Among 12 crystals that contain titanium, the aim is one with a formation energy of −0.4438 eV/atom, give or take 0.0300 eV/atom. The formation energy is calculated with PET-OMat-S in UPET for one candidate after another.

Earlier calculations already give the mean nearest-neighbour distance of each candidate, as the table shows.

| candidate | mean nearest-neighbour distance (Å) |
|---|---|
| Li5TiP3 (C2/c) | 2.444 |
| Ti6CoNi2W3 (Cmmm) | 2.654 |
| Ti3Al2Mo3C4 (P3m1) | 2.221 |
| TiNbCu3 (I4mm) | 2.588 |
| TiMnCo4Sn2 (P4/nmm) | 2.608 |
| TiFe (CsCl type) | 2.558 |
| ZrTi2TaVN5 (Imm2) | 2.142 |
| TiW (CsCl type) | 2.752 |
| HfTiMo2Si4 (Pmm2) | 2.593 |
| TiPt (CsCl type) | 2.751 |
| TiCr2Ga5 (I4/mmm) | 2.630 |
| Ti3TaC2 (P6_3/mmc) | 2.260 |

A useful pattern holds for crystals that contain titanium in earlier results: a larger mean nearest-neighbour distance mostly comes with a higher formation energy.

First up is ZrTi2TaVN5, with a result of −1.4493 eV/atom. To bring the value up, a crystal with a larger mean nearest-neighbour distance is chosen: TiMnCo4Sn2, at 2.608 Å. It gives −0.2495 eV/atom. A linear estimate aims at a mean nearest-neighbour distance of about 2.533 Å, and TiFe, at 2.558 Å, is the nearest candidate remaining. It gives −0.4245 eV/atom. This crystal fits, and the search ends here.